# Looking through crystals that contain magnesium for the required Debye temperature

My aim is a crystal among 10 crystals that contain magnesium with a Debye temperature of 392.70 K, give or take 20.00 K. I run PBEsol calculations in the unnamed plane-wave code for one candidate after another. Before choosing, I collected the mean nearest-neighbour distance of each candidate from earlier calculations, as shown in the following table.

| candidate | mean nearest-neighbour distance (Å) |
|---|---|
| CaMg3Se4 (Cm) | 2.590 |
| Mg2GeSnN4 (Pc) | 1.967 |
| MgSc3O (Pm-3m) | 2.405 |
| MgCdHg3Te5 (Imm2) | 2.806 |
| Na4Mg4Sb3P (Cm) | 2.794 |
| MgIn4CdO8 (F-43m) | 2.131 |
| Mg2Zn2SeS3 (P3m1) | 2.387 |
| MgNiO3 (R-3) | 1.887 |
| MgZnCd2O4 (P-4m2) | 2.033 |
| Mg6SeS5 (P-62m) | 2.583 |

Earlier results for crystals that contain magnesium indicate that the Debye temperature tends to be lower when the mean nearest-neighbour distance is larger, so I chose candidates with this in mind. I started with Mg2Zn2SeS3. Its Debye temperature comes out as 312.70 K. The value is below the target. I therefore chose MgIn4CdO8, with its smaller mean nearest-neighbour distance of 2.131 Å, and got 396.91 K. With this result, I have found the crystal I was looking for, after two runs.